# Choice of biaxial strain in the (0001) plane for a set volume per atom of Si5Ge9 (R3m)

Which biaxial strain in the (0001) plane gives Si5Ge9 (R3m) a volume per atom of 21.785 Å³? The tolerance is 0.060 Å³. Runs with PBEsol in Quantum ESPRESSO 7.5 settle this. Only the settings -1.6, -0.8, 0, +0.8 and +1.6 % are available for runs.

The search starts at 0 %. The value there is 21.670 Å³.

The value so far is too low. It is known that stretching a crystal usually gives it more volume. The next setting is chosen on the side this points to. That setting is +0.8 %. It gives 21.951 Å³.

No available setting meets the target of 21.785 Å³. The two neighbouring settings 0 % and +0.8 % bracket it. Both results fall outside the tolerance. The nearest is 0 %, which gives 21.670 Å³. Linear interpolation puts the target near +0.33 %.